At what biaxial strain in the (001) plane does the band gap of ZrGeO4 (I4_1/a) reach 4.743 eV, within 0.020 eV? Calculations with r2SCAN in the unnamed code answer the question. Runs were possible at a fixed set of values, namely -1.5, -0.75, 0, +0.75 and +1.5 %.

The search begins at 0 %, which gives 4.595 eV.

So far the value is too low. To learn which way to move, we also run at +0.75 %. That gives 4.522 eV.

By a linear estimate, the target lies near −1.52 %. The next run uses the closest setting, −1.5 %. It returns 4.734 eV.

It lies within the tolerance of the target. No further run is needed.